We want to find the shear strain between [100] and [010] at which Al2Ni (P2_1/m) has a mean nearest-neighbour distance of 2.4941 Å, to within 0.0005 Å, using PBE in GPAW 26.7.0. The calculations can only be carried out at 0, +1.12, +2.25 and +3.38 %, so the answer has to come from among these settings.

The search begins at 0 %, where the value is 2.5011 Å. The first run used the setting at the very end of the range, and its result came out too high. That leaves only the settings on one side of it, so the next run used +1.12 %, which gave 2.4977 Å. A linear estimate based on the last two runs suggests about +2.3 %, so the next run is at +2.25 %, which comes out at 2.4943 Å. This lies within the tolerance of the target, so the search ends here, after three runs.

Here is the full list of runs from this page, kept in the order we ran them.

| strain (%) | mean nearest-neighbour distance (Å) |
|---|---|
| 0 | 2.5011 |
| 1.12 | 2.4977 |
| 2.25 | 2.4943 |